# Selecting among crystals of space group Pa-3 by band gap

Among 10 crystals of space group Pa-3, one with a band gap of 1.87 eV, within 0.07 eV, is wanted. Calculations with HSE06 in VASP 6.6.1 treat one candidate at a time. The crystal structures had been relaxed beforehand with a different method, PBEsol.

For each candidate, the mean atomic mass is known in advance, as listed below.

\begin{tabular}{lr}
\hline
candidate & mean atomic mass (u) \\
\hline
FeS2 & 39.99 \\
MgTe2 & 93.17 \\
ZrS2 & 51.78 \\
PdAs2 & 85.42 \\
NbAs2 & 80.92 \\
TiO2 & 26.62 \\
CuBr & 71.72 \\
NiP2 & 40.21 \\
NiSe2 & 72.21 \\
AlSb & 74.37 \\
\hline
\end{tabular}

Among crystals of space group Pa-3, a higher mean atomic mass has in earlier results mostly gone together with a smaller band gap. The search draws on this tendency. Starting with ZrS2, we obtain 0.90 eV. The next candidate, TiO2, has a lower mean atomic mass of 26.62 u, since the last result was too low. It gives 2.84 eV. By a linear estimate from the last two results, the target corresponds to a mean atomic mass near 39.20 u. The closest remaining candidate is FeS2 (39.99 u), which yields 1.86 eV. With this result the target is met within the tolerance. This crystal is the answer, and the search took three runs.